Using the chgnet package with CHGNet 0.3.0, we search for the biaxial strain in the (110) plane at which the strain normal to the plane of BaTiO3 (cubic perovskite) equals 2.130 % to within 0.200 %. Only the following settings can be computed: -3, -1.5, +1.5 and +3 %.

Our starting point is -1.5 %. There the result is 1.117 %.

We know that a crystal that is stretched in a plane usually gets thinner across it. With the current value too low, this points to -3 % as the next setting, and the run there gives 2.254 %.

This value is close enough to the target, so the search is finished.

An interpolation between the runs places 2.130 % exactly at about -2.84 %.